The question is which biaxial strain in the (100) plane brings the volume per atom of Al2Ga6P7N (Pm) to 18.976 Å³, within 0.040 Å³. Calculations with MACE-MPA-0+D3(BJ) in MACE answer it. The set of possible settings is limited to -1.6, -0.8, 0, +0.8 and +1.6 %.

Run one is at −0.8 %. It gives 18.770 Å³.

The value so far is too low. It is known that stretching a crystal usually gives it more volume. This points to 0 %. The run there gave 18.948 Å³. The result lies within the tolerance. No further runs are needed.